### Tuning the pressure of MgS (rock salt) by biaxial strain in the plane normal to [001]

This exercise finds the biaxial strain in the plane normal to [001] giving MgS (rock salt) a pressure of 6.29 GPa, within 0.10 GPa. All runs are PBE calculations in the unnamed code. The choice of settings is limited to -4.72, -4.53, -2.2 and +3.66 %.

A first run at -2.2 % returns 2.64 GPa. The value so far is too low. Since stretching a crystal lowers the pressure in it, the next run uses -4.53 %. It gives 6.34 GPa. This falls within the tolerance. The search is complete after two runs.